I want to find the shear strain between [1-100] and [0001] at which Si6GeC5 (P31m) has a minimum direct gap of 1.35 eV, to within 0.01 eV. The runs use AM05 in Quantum ESPRESSO 7.5. The crystal structures had been relaxed with HSE06 before these calculations. For reference, the settings that can be run are 0, +1.5, +3 and +4.5 %. Values in between cannot be computed directly.

I start at +1.5 %, which gives 1.38 eV.
That is higher than wanted. A second run at +3 %, to find the direction, gives 1.35 eV.
This meets the target of 1.35 eV within the tolerance, which ends the search.